## Searching among crystals of space group R3m for a prescribed maximum zone-centre phonon frequency without LO shift

The maximum zone-centre phonon frequency without LO shift is to be calculated, candidate by candidate, for 9 crystals of space group R3m until one matches 249 cm⁻¹ within 8 cm⁻¹. All runs use r2SCAN in the unnamed code. Each candidate's mean atomic mass, known in advance, is given in the table.

```
candidate  mean atomic mass (u)
Al5As3P2                     42
Cd5Se2S3                     82
GaAlSb2                      85
Al2AsP                       40
Hg2TeSe                     152
Al2In3As5                    77
Lu2O3                        80
AgGaS2                       60
V2MnCoBi2                   106
```

Guided by earlier results for crystals of space group R3m, in which the maximum zone-centre phonon frequency without LO shift is mostly lower where the mean atomic mass is higher, the search proceeds accordingly.

For Al2In3As5, the first candidate, the maximum zone-centre phonon frequency without LO shift comes out as 367 cm⁻¹. Since the value lies above the target, we choose V2MnCoBi2, a crystal with a higher mean atomic mass (106 u). It returns 300 cm⁻¹. The value is too high. Next comes Hg2TeSe, with a higher mean atomic mass of 152 u, giving 159 cm⁻¹. Outcome of the search: no match. The guiding rule and the data so far call for a mean atomic mass between 106 u and 152 u. No untried candidate lies in this window. Across three runs, the closest value, 300 cm⁻¹, was obtained for V2MnCoBi2.